Among 13 crystals of space group Pmm2, a crystal with a minimum direct gap of 4.4 eV is sought, with a tolerance of 0.2 eV. Each candidate is calculated in turn, using HSE06 in VASP 6.6.1. The structures were not relaxed at the level used here. They were relaxed beforehand with PBEsol. The table below gives the known mean atomic mass for every candidate.

```
candidate   mean atomic mass (u)
Al4Bi2SbP                     85
TaPb2AsO6                     77
Mg3CdTe3Se                    81
LuGaAsP                       88
MgZnTeSe                      74
TiPbSO2                       64
Ca2TiSnO6                     34
Al5GaAs6                      55
ZrTiSn2O6                     47
BaHf2PbO6                     80
Ti2SnPb3O9                    65
MgHgTeSe                     108
TaNbO5                        51
```

The choice of candidates rests on earlier results for crystals of space group Pmm2. In these, the minimum direct gap is mostly smaller where the mean atomic mass is higher.

BaHf2PbO6 is calculated first. The result is 5.0 eV. Since the result is too high, LuGaAsP is chosen next for its higher mean atomic mass of 88 u. It yields 1.5 eV. Line through the last two results: mean atomic mass ≈ 81 u. Nearest candidate left is Mg3CdTe3Se at 81 u. It gives 2.6 eV. The search ended after three runs without a match. The results so far and the rule that guided the search place the wanted crystal at a mean atomic mass between 80 u and 81 u. None of the untried candidates has a mean atomic mass in that interval. The closest result was that of BaHf2PbO6, at 5.0 eV.